Using G0W0@PBE in VASP, we looked for the strain along [001] under uniaxial stress at which the minimum direct gap of ZrO2 (P4_2/nmc) equals 5.713 eV to within 0.010 eV. The crystal structures used here had been relaxed beforehand with PBEsol. Runs are only possible at the following settings: -3, -1.5, 0, +1.5 and +3 %.

Starting from 0 %, the result is 5.680 eV. This is too low, and a single run does not tell us which way to go, so a second run is made at +3 %. It gives 5.750 eV. The linear estimate from the last two runs is about +1.4 %. The closest setting we can use is +1.5 %, which yields 5.713 eV. The result is within the tolerance, which completes the search after three runs.

Taken together, the calculations above make up the following sequence of runs.

| strain (%) | minimum direct gap (eV) |
|---|---|
| 0 | 5.680 |
| 3 | 5.750 |
| 1.5 | 5.713 |